The minimum direct gap of AlGa2InP4 (Pm) depends on the biaxial strain in the (010) plane. Which biaxial strain in the (010) plane gives 1.029 eV, within 0.010 eV? PBE calculations in Quantum ESPRESSO 7.5 are used to find out. Runs are available only at 0, +0.5, +1 and +1.5 %.

Starting at 0 % gives 1.053 eV. The first run used the setting at the end of the range, and its value was too high. Only settings on one side remain. The next run uses +0.5 % and gives 0.996 eV. The search ends without a match. 0 % and +0.5 % are neighbours, and 1.029 eV falls between their results. Neither is close enough. Closest: 0 % at 1.053 eV. Linear interpolation puts the target near +0.21 %.